We look for a crystal with an effective hole mass of 0.9 mₑ, give or take 0.1 mₑ, among 11 crystals of four elements. Each candidate is calculated in turn with LDA in CP2K 2026.2. All structures used here were first relaxed with r2SCAN.

From earlier calculations, the band gap of each candidate is already known. The values are listed below.

| candidate | band gap (eV) |
|---|---|
| Sc4AlIn3N8 (Pm) | 1.0 |
| Zn5Te2Se2S (Imm2) | 0.9 |
| Na2La2Ti3O10 (I4/mmm) | 2.0 |
| YSc4In3N8 (Pm) | 0.8 |
| Ti2SnPb3O9 (P4mm) | 1.6 |
| Sc3Al3Ga2P8 (Cmm2) | 0.7 |
| Al2CdSO3 (R-3m) | 1.5 |
| MgZn3Cd2O6 (Cm) | 0.4 |
| LaScAl2O6 (P4/mmm) | 1.9 |
| AlGaIn2N4 (Pm) | 0.7 |
| Sc3Zn2AlO8 (R-3m) | 3.1 |

Earlier results for crystals of four elements show that those with a larger band gap mostly also have a larger effective hole mass. We used this to guide the choice of candidates.

The search begins with YSc4In3N8. Its effective hole mass is 0.5 mₑ. Too low, so we move to a larger band gap. The candidate Al2CdSO3 has 1.5 eV and gives 1.0 mₑ. Since this crystal meets the target, we stop here.